We searched 16 crystals of four elements for one with a minimum direct gap of 2.9 eV, to within 0.1 eV. Candidates were calculated one after the other with WC in FLEUR. Before these calculations, the structures were relaxed with a different method, HSE06.

Before the search, the mean atomic mass of each candidate was already available. It is listed below.

| candidate | structure | mean atomic mass (u) |
|---|---|---|
| Ca2NbAlO6 | Fm-3m | 30 |
| Ba2LaNbO6 | C2/m | 60 |
| Ga3CuP2S2 | P-4m2 | 50 |
| GaInCu2S4 | I-4 | 55 |
| La2MgGeO6 | R-3 | 47 |
| LuAl2BiO6 | P4/mmm | 53 |
| Ga2BAs2P | Imm2 | 55 |
| AlAu2BSe4 | I-4 | 93 |
| Al2CuAsTe2 | I-4m2 | 75 |
| Ga3CuP2Te2 | P-4m2 | 74 |
| Al2CuAsS2 | I-4m2 | 43 |
| LaLuAl2O6 | P4/mmm | 46 |
| Rb2KNb3O9 | P3m1 | 42 |
| GaInAsP | Pmm2 | 73 |
| Ga3CuP2Se2 | P-4m2 | 62 |
| TiZn2PbO6 | R3 | 48 |

In earlier results for crystals of four elements, the mean atomic mass and the minimum direct gap mostly move in opposite directions, so that a higher mean atomic mass goes with a smaller minimum direct gap. We use this to pick candidates.

For the first candidate, Ga3CuP2Se2, the calculation yields a minimum direct gap of 0.3 eV.

This is too low, so the next candidate should have a lower mean atomic mass. We chose Rb2KNb3O9, with a mean atomic mass of 42 u, which gives 2.9 eV.

That matches the target of 2.9 eV, so this is the crystal sought, found after two runs.